Goal: find, among 9 crystals with the zinc-blende structure, a crystal whose maximum zone-centre phonon frequency without LO shift is 235 cm⁻¹ give or take 9 cm⁻¹. Method: AM05, code: SIESTA, one crystal per run.

We have the mean atomic mass for all candidates in hand. Here it is.

```
candidate	mean atomic mass (u)
SiGe	50.36
MnSe	66.95
HgS	116.33
NiSe	68.83
HgTe	164.09
CdS	72.23
ZnSe	72.18
InN	64.41
TiGe	60.25
```

For crystals with the zinc-blende structure, earlier results show a maximum zone-centre phonon frequency without LO shift that is mostly lower where the mean atomic mass is higher. We let this guide which candidate to try. We begin with InN and obtain 441 cm⁻¹. That is too high, so next we take a crystal with a higher mean atomic mass: HgTe, whose mean atomic mass is 164.09 u. It gives 119 cm⁻¹. Fitting a straight line to the last two results gives an estimated mean atomic mass of 128.18 u. HgS, at 116.33 u, is the best match left. It yields 189 cm⁻¹. From the two latest results, a straight line gives a mean atomic mass of roughly 84.94 u. Among those left, CdS is nearest with 72.23 u, and its result is 234 cm⁻¹. That meets the target of 235 cm⁻¹ within the tolerance, and the search stops here.